**Screening crystals of space group P3_121 for band gap**

Which of 9 crystals of space group P3_121 has a band gap of 7.75 eV, within 0.20 eV? Candidates are calculated one after another with GLLB-SC in GPAW 26.7.0. All structures were first relaxed with PBE. The table lists the candidates with their known mean atomic masses.

| candidate | mean atomic mass (u) |
|---|---|
| SiO2 | 20 |
| Se | 79 |
| GaPO4 | 27 |
| GeO2 | 35 |
| TiO2 | 27 |
| SnO2 | 50 |
| BaZnO2 | 59 |
| Te | 128 |
| S | 32 |

In earlier results for crystals of space group P3_121, crystals whose mean atomic mass is higher mostly had a smaller band gap. The search follows this rule within the family. Starting with BaZnO2 gives 4.58 eV. The value is below the target. A candidate with a lower mean atomic mass, SiO2 at 20 u, gives 9.67 eV. Joining the two latest results by a straight line points to a mean atomic mass of roughly 35 u. GeO2, with 35 u, is nearest among those left and yields 5.99 eV. Since the result falls short of the target, GaPO4 follows, its mean atomic mass being lower at 27 u. The result is 7.65 eV. With this result, the crystal sought has been found, and the search stops after four runs.